The task is to determine the biaxial strain in the (110) plane at which the volume per atom of ZnS (zinc blende) reaches 19.05 Å³, within 0.05 Å³. This is addressed by calculations with r2SCAN in VASP. Calculations are available only at the following settings: -2, -1, 0, +1 and +2 %.

The first run, at +2 %, gives 20.04 Å³. At this stage the result is too high. It is known that stretching a crystal usually gives it more volume. The search therefore moves to 0 %, where the value is 19.54 Å³. A linear estimate from the last two runs places the target near -2.0 %. The run is therefore made at -2 %, the closest available setting, and gives 19.06 Å³. The result agrees with the target of 19.05 Å³ within the tolerance, so no further runs are needed.